# Screening sheets that contain oxygen for a target ionisation energy

The goal is an ionisation energy of 6.028 eV, with a tolerance of 0.100 eV. We go through 8 sheets that contain oxygen one at a time and calculate the ionisation energy with PBEsol+D3(BJ) in GPAW. A relaxation with PBE+D3(BJ) precedes these calculations and supplies the crystal structures.

Earlier calculations give the band gap of each candidate, as listed below.

```
candidate	form	band gap (eV)
LiIO4	single layer	2.700
SbPO4	single layer	4.284
Bi2BrClO2	2 layers	2.213
Sb2Te2O	single layer	0.927
Li4I2O	3 layers	4.238
BiClO	2 layers	2.547
TeO2	single layer	2.482
SnO	3 layers	0.406
```

The search draws on earlier results for sheets that contain oxygen, which show that a larger band gap mostly comes with a higher ionisation energy. The first candidate is SbPO4, with an ionisation energy of 6.415 eV. The result lies above the target. We move to a smaller band gap and take Li4I2O (4.238 eV), which yields 5.998 eV. The search therefore ends with this crystal as the one sought.